Which of 15 crystals that contain tin has a minimum direct gap of 2.0 eV, within 0.1 eV? The minimum direct gap is calculated with PBE in VASP, one candidate at a time.

Earlier calculations give the mean nearest-neighbour distance of each candidate, listed below.

| candidate | structure | mean nearest-neighbour distance (Å) |
|---|---|---|
| HfGe2SnO8 | P-4m2 | 1.9470 |
| MgSnO3 | Pnma | 2.0545 |
| SrSnS3 | P6_3mc | 2.6443 |
| HfSnO4 | P4/mmm | 2.2099 |
| SnO2 | C2 | 1.9648 |
| ZrSnO4 | P-4m2 | 2.0583 |
| SiSn3O8 | C2/m | 1.9206 |
| CsSnI3 | P4/mbm | 3.3415 |
| GeSnO3 | cubic perovskite | 2.1957 |
| BaNaAgSnSe4 | C2 | 2.7391 |
| Zn5SnSe3S3 | P3m1 | 2.4432 |
| BaSnP2O8 | C2/m | 1.6910 |
| ZrSiSnO6 | P2 | 1.7750 |
| HfCd2SnO6 | R3 | 2.1221 |
| Li2SnN2 | P-3m1 | 2.1125 |

Among crystals that contain tin, a larger mean nearest-neighbour distance has mostly gone with a smaller minimum direct gap in earlier results. The choice of the next candidate relies on this, within crystals that contain tin only. First candidate: SnO2, giving 2.2 eV. The result exceeds the target. Next is ZrSnO4, whose mean nearest-neighbour distance is larger at 2.0583 Å, and it gives 1.8 eV. This is too low, so a crystal with a smaller mean nearest-neighbour distance is next: MgSnO3, with 2.0545 Å. It gives 2.0 eV. The value lies within the tolerance, so this crystal is the answer to the search.